## Finding a crystal with a set Debye temperature among crystals that contain fluorine

Runs with PBE in the unnamed plane-wave code are used to find a crystal with a Debye temperature of 284 K, within 7 K. There are 11 crystals that contain fluorine to choose from, and they are calculated one at a time. The table shows the volume per atom for each candidate. These values were obtained in earlier calculations.

| candidate | structure | volume per atom (Å³) |
|---|---|---|
| BaClF | P4/nmm | 23.98 |
| YSc2F9 | P-3m1 | 18.10 |
| CaCdPF | P4/nmm | 18.88 |
| MnF2 | rutile | 13.48 |
| SrClF | P4/nmm | 20.41 |
| K2MgMnF6 | C2/m | 14.44 |
| CaClF | P4/nmm | 17.71 |
| RbF | rock salt | 23.68 |
| CsGaF4 | I-4m2 | 21.83 |
| ZrMnF6 | Fm-3m | 17.93 |
| Na2MnFeF6 | C2/m | 12.63 |

Among crystals that contain fluorine, a larger volume per atom mostly goes with a lower Debye temperature. The search uses this to pick candidates. The first candidate is YSc2F9. Its Debye temperature comes out as 464 K. The value is above the target. The next candidate should have a larger volume per atom. BaClF has 23.98 Å³, and it gives 233 K. A linear estimate from the last two results gives a volume per atom of about 22.68 Å³. The closest remaining candidate is CsGaF4, with 21.83 Å³. Its result is 130 K. The value for CsGaF4 moved away from the target. This shows that the volume per atom is only part of the picture. The search proceeds. As the result falls short of the target, the next candidate has a smaller volume per atom. This is CaCdPF, at 18.88 Å³, which gives 280 K. The target of 284 K is reached within the tolerance. This crystal is the answer, found after four runs.